At which biaxial strain in the (110) plane does the volume per atom of Sc3TiN4 (Pm-3m) come to 11.08 Å³ within 0.03 Å³? This was determined from a series of PBE calculations performed with VASP 6.6.1. Runs are available at -1.5, -0.75, 0, +0.75 and +1.5 % and at no other settings.

Starting at −1.5 %, we obtain 10.72 Å³. Given that stretching a crystal usually gives it more volume, and that the value found so far is too low, the search continues at −0.75 %. The result there is 10.84 Å³. A linear estimate based on the last two points places the target near +0.75 %. We therefore ran at +0.75 %, the closest setting available, and obtained 11.09 Å³. This lies within the tolerance, and the search ends here.

A full record of the runs, in the order in which they were made, is given below.

| strain (%) | volume per atom (Å³) |
|---|---|
| −1.5 | 10.72 |
| −0.75 | 10.84 |
| 0.75 | 11.09 |